We search 10 crystals that contain indium for a band gap of 1.437 eV, allowing 0.060 eV either way. One candidate at a time, the band gap is calculated with MS2 in VASP 6.6.1. All calculations start from crystal structures relaxed with PBE. The following table gives the known mean atomic mass for every candidate.

```
candidate           mean atomic mass (u)
NaIn (CsCl type)                    68.9
Y2InN3 (Immm)                       55.8
In2FeS4 (spinel)                    59.1
GaInAsP (Pm)                        72.6
In2O (Pn-3m)                        81.9
ScGaInN3 (P3m1)                     45.3
ZnAlInO4 (Imma)                     38.7
Sc2InN3 (Immm)                      41.1
In4Au3P7 (R3m)                      90.5
Al2In3Sb3As2 (R3m)                  91.4
```

Earlier results for crystals that contain indium show that those with a higher mean atomic mass mostly have a smaller band gap. We use this to guide the choice among the candidates.

First up is In2FeS4. Its band gap is 0.000 eV. We are too low, which points to a crystal with a lower mean atomic mass. With 41.1 u, Sc2InN3 fits, and it gives 1.424 eV. This crystal matches the target of 1.437 eV, so the search ends after two runs.